The aim is to find the strain along [111] under uniaxial stress at which MgInAg2 (Heusler) has a mean nearest-neighbour distance of 2.76 Å, within 0.01 Å. Method: PET-MAD-S 1.6 in UPET 0.3.1. The search is limited to -4.5, -3, -1.5 and 0 %, as runs at other settings are not possible.

The first run, at 0 %, gives 2.90 Å. The current value is too high. It is known that stretching a crystal usually moves its atoms apart. This points to -3 %, and the run there gives 2.81 Å. The last two results, joined by a straight line, hit the target at about -4.7 %. A run at -4.5 %, the nearest setting, gives 2.76 Å. This meets the target of 2.76 Å within the tolerance, and the search ends after three runs.